The question in this section is which of 15 crystals of three elements has a formation energy of -0.35 eV/atom, to within 0.08 eV/atom. The formation energy was calculated one candidate at a time with PBEsol in GPAW.

The mean atomic mass of each candidate is already known and is listed in the table below.

\begin{tabular}{lrr}
\hline
candidate & structure & mean atomic mass (u) \\
\hline
Ni2IrSi6 & Immm & 53.12 \\
CuInS2 & R-3m & 60.62 \\
Pt6Te5S & Cm & 153.38 \\
ZnAl2Se4 & I-4 & 62.18 \\
In5SbAs4 & Cm & 99.55 \\
W3MoC4 & Imm2 & 86.94 \\
Li4BrCl3 & C2/m & 26.75 \\
HfTiO4 & I4\_1md & 48.39 \\
VTeF2 & P4/mmm & 54.13 \\
Cs2HgTe2 & Pbam & 144.32 \\
Na3I2Cl & C2/c & 59.70 \\
Ag2AuSb2 & Aea2 & 131.25 \\
Ni2SO & P3m1 & 41.36 \\
Al3NiAg3 & Cm & 66.18 \\
Cd3SiS & P3m1 & 79.47 \\
\hline
\end{tabular}

Earlier results for crystals of three elements show that those with a higher mean atomic mass mostly have a higher formation energy, and this was used to guide the choice of candidates.

The search started with Na3I2Cl, giving a formation energy of -1.55 eV/atom. The value is below the target, so the next candidate has a higher mean atomic mass. This is In5SbAs4 (99.55 u), which gives -0.17 eV/atom. A linear estimate based on the last two results suggests a mean atomic mass of about 94.35 u. Of the remaining crystals, W3MoC4 (86.94 u) lies nearest to this, and its result is -0.24 eV/atom. Based on a straight line through the last two results, the mean atomic mass needed is about 67.12 u. The closest remaining candidate is Al3NiAg3 (66.18 u), giving -0.21 eV/atom. The result for Al3NiAg3 moved away from the target, against the rule of thumb, so the mean atomic mass is clearly not all that matters. The search continues below. Since the result is too high, I moved to CuInS2, whose mean atomic mass is lower at 60.62 u, and this gives -0.39 eV/atom. Since this is within the tolerance, the search ended here with the crystal that was being looked for, having needed five runs.